The aim is to find, among 11 crystals that contain silicon, a crystal whose band gap is 1.9 eV to within 0.1 eV. The band gap was computed with PBEsol in SIESTA, one candidate at a time. We did not relax the structures again. They had already been relaxed with r2SCAN.

The following table gives the known mean atomic mass of each candidate.

```
candidate,structure,mean atomic mass (u)
K3SiH7,P4/mbm,14
W3Si5Ge,Cm,85
MgSiGeSnN4,Cm,37
ZrSiGe2O8,Cmmm,33
La4Zr2SiO12,R-3,50
WMo2Si6,C222,60
Ni4SiGe3,Pm,60
Si2Ge3SnC6,Cm,39
MoSiC2,P3m1,37
Zr2TiPdSi4,Pm,56
Si2GePbO8,C2,39
```

The choice is guided by earlier results for crystals that contain silicon: those with a higher mean atomic mass mostly have a smaller band gap.

The search begins with MgSiGeSnN4. Its band gap is 0.9 eV. This is too low, so the next candidate should have a lower mean atomic mass. We chose ZrSiGe2O8, with a mean atomic mass of 33 u, which gives 2.0 eV. This crystal is the one we were looking for, and the search ends here.